# The minimum direct gap of crystals that contain nitrogen compared with a target value

We look for a crystal with a minimum direct gap of 5.17 eV, allowing 0.10 eV, among 8 crystals that contain nitrogen. One candidate at a time is calculated with rSCAN in GPAW. Before these calculations, the structures had been relaxed with another method, PBEsol.

The table below lists each candidate with its mean atomic mass, which is known in advance.

| candidate | mean atomic mass (u) |
|---|---|
| NaSbN2 (R-3m) | 43.19 |
| ScGaN2 (R3m) | 35.67 |
| YGa3N4 (P3m1) | 44.26 |
| Y2AlInN4 (P3m1) | 46.96 |
| YSc4GaN6 (P4mm) | 35.21 |
| HfSi5N8 (F-43m) | 30.78 |
| YGa4BN6 (P3m1) | 38.55 |
| Si3N4 (P6_3/m) | 20.04 |

To choose among the candidates, we use what earlier results for crystals that contain nitrogen show: a higher mean atomic mass mostly comes with a smaller minimum direct gap. For NaSbN2, the first candidate, the calculated minimum direct gap is 2.45 eV. The value is too low. A lower mean atomic mass should help, so Si3N4 (20.04 u) is next. Its result is 5.20 eV. This is close enough to 5.17 eV, so this crystal is the answer to the search.